## Exercise: choosing among crystals of two elements by formation energy

Among 12 crystals of two elements, we seek a formation energy of −1.176 eV/atom, within 0.100 eV/atom. Each trial is one SevenNet-l3i5 calculation in SevenNet.

Start from mean nearest-neighbour distance, known for each candidate from earlier calculations.

```
candidate   structure  mean nearest-neighbour distance (Å)
NbSi2            Cmcm                                2.546
PtP2             C2/c                                2.257
SiO2           I4/mmm                                1.616
Ni3Os          I4/mmm                                2.530
CdS         NiAs type                                2.762
ThO2         fluorite                                2.433
Ag3Pt      Cu3Au type                                2.901
Si5Sn7           P3m1                                2.628
SrH2             Pnma                                2.468
FeB              Pnma                                1.959
Ta2B           I4/mcm                                2.473
Si3N4            P31c                                1.739
```

Guide: in earlier results for crystals of two elements, the formation energy is mostly higher where the mean nearest-neighbour distance is larger.

Candidate 1 is Ni3Os, which gives 0.104 eV/atom.

Too high, so the next pick has a smaller mean nearest-neighbour distance: PtP2, 2.257 Å, giving −0.644 eV/atom.

A straight line through the last two results puts the target at a mean nearest-neighbour distance of about 2.063 Å. Of the crystals left, FeB comes nearest (1.959 Å), and it gives −0.425 eV/atom.

The value for FeB is further off than before, against the rule of thumb. Mean nearest-neighbour distance is not all that matters, and the search continues. Since the value is too high, Si3N4 follows, its mean nearest-neighbour distance being smaller at 1.739 Å. It yields −1.135 eV/atom.

The search ends here: this crystal is the one sought, after four runs.